Adjusting strain along [11-20] under uniaxial stress to reach a chosen band gap in MgZnCd2S4 (P3m1)

This workflow looks for the strain along [11-20] under uniaxial stress that brings the band gap of MgZnCd2S4 (P3m1) to 1.44 eV, allowing a deviation of 0.01 eV, and answers the question with PBEsol calculations in Quantum ESPRESSO. Calculations are limited to a fixed set of settings, namely -3.6, -2.4, -1.2 and 0 %.

At 0 %, the starting point, the result is 1.51 eV. With the starting setting at the edge of what is available and its result above the target, the search can only proceed in one direction. It moves to -2.4 %, where the calculation returns 1.43 eV. With this, the target of 1.44 eV is met within the tolerance, and no further runs are needed.